Search among films with (001) faces that contain boron for a specified work function

Among 12 films with (001) faces that contain boron, one is sought whose work function equals 5.215 eV to within 0.060 eV. Calculations with PBEsol in GPAW are made for a single candidate at a time. The mean nearest-neighbour distance of each candidate is known from earlier calculations and is listed below.

```
candidate      crystal structure                    film  mean nearest-neighbour distance (Å)
Al3B2N5(001)                   –  10 Å, B at the surface                                 1.79
TaB(001)                    Cmcm                   4.7 Å                                 2.07
Cr2MoB3(001)                   –  9 Å, Mo at the surface                                 1.96
NbCr2B3(001)                   –  9 Å, Nb at the surface                                 1.95
AlNi3B2(001)                   –  9 Å, Al at the surface                                 2.02
CrB(001)                    Cmcm                   8.7 Å                                 1.94
CoB(001)                    Pnma                   5.8 Å                                 1.89
Ta3Nb2B5(001)                  –  8 Å, Nb at the surface                                 2.06
MnB(001)                    Pnma                   6.1 Å                                 1.92
YB12(001)                  Fm-3m                  11.2 Å                                 1.76
TiB(001)                    Pnma                   4.5 Å                                 1.96
ZrB12(001)                 Fm-3m                  11.1 Å                                 1.74
```

In earlier work on films with (001) faces that contain boron, those with a larger mean nearest-neighbour distance were mostly found to have a smaller work function. Candidates are picked with this in mind.

A first calculation, for MnB(001), returns 4.899 eV. The value falls short of the target, so the next candidate should have a smaller mean nearest-neighbour distance. CoB(001), at 1.89 Å, gives 5.182 eV. This crystal is therefore the one being looked for.